Finding the biaxial strain in the (110) plane at which ZrHfO4 (P-4m2) reaches the wanted volume per atom

Using PBE in Quantum ESPRESSO 7.5, we search for the biaxial strain in the (110) plane at which the volume per atom of ZrHfO4 (P-4m2) equals 11.493 Å³ within 0.030 Å³. Only the settings -1.6, -0.8, 0, +0.8 and +1.6 % are available for runs.

We start at -1.6 % and obtain 11.145 Å³.

It is known that stretching a crystal usually gives it more volume. With the value too low, the next setting is -0.8 %, and it gives 11.292 Å³.

A linear estimate from the last two runs puts the target near +0.29 %. We run at 0 %, the closest available setting, and get 11.437 Å³.

The last step moved toward the target without reaching it. At +0.8 %, further on, the result is 11.585 Å³.

The search ends without a match. Between the neighbouring settings 0 % and +0.8 % the result crosses 11.493 Å³, but neither falls within tolerance. 0 % comes closest, with 11.437 Å³, and a straight line between the two gives about +0.30 %.